The task is to find, among 13 crystals of space group R3, a crystal whose Young's modulus is 167 GPa, with a tolerance of 9 GPa. Each candidate is calculated in turn using r2SCAN in the unnamed plane-wave code.

Earlier calculations give the volume per atom for every candidate, as set out in the following table.

```
candidate   volume per atom (Å³)
Ru4Si3Ge                  13.341
Cd6Se5S                   28.250
LaScFeBiO6                12.932
Co4SiGe3                  11.628
Zn6Se5S                   22.196
ScFeBi2O6                 13.172
MgSc2HfO6                 11.576
AlGa3O6                    9.344
GdGa3O6                   10.713
Si13Sn                    21.009
La4Y2O9                   15.486
Hg6Se5S                   28.954
Gd3GaO6                   13.530
```

For crystals of space group R3, previous results indicate that the Young's modulus is mostly lower where the volume per atom is larger. The search makes use of this when choosing the next crystal.

1. Starting with Co4SiGe3, we obtain a Young's modulus of 244 GPa.
2. Since the value exceeds the target, the next candidate should have a larger volume per atom. This is La4Y2O9, at 15.486 Å³, which yields 102 GPa.
3. From the last two results, a straight line suggests a volume per atom of about 13.720 Å³. The remaining candidate closest to this is Gd3GaO6 (13.530 Å³), giving 151 GPa.
4. The last two results, taken on a straight line, point to a volume per atom of about 12.891 Å³. We therefore take LaScFeBiO6, whose volume per atom of 12.932 Å³ is nearest, and obtain 163 GPa.

This is the crystal that was sought, so the search stops after four runs.